For Al2SeS (P3m1), we want the biaxial strain in the (0001) plane that gives a minimum direct gap of 2.910 eV within 0.050 eV. Calculations with HSE06@PBE in GPAW settle this. We took the structures as relaxed with r2SCAN+D3(BJ) and did not relax them again. Only the settings 0, +1.5, +3 and +4.5 % are available for runs.

Starting at 0 %, we get 3.122 eV.

Starting from an extreme setting gave a value that is too high. That leaves settings on one side only, and the next run, with +1.5 %, gives 2.877 eV.

This is within the tolerance, so the search ends here.

An interpolation between the runs puts the exact value of 2.910 eV at about +1.30 %.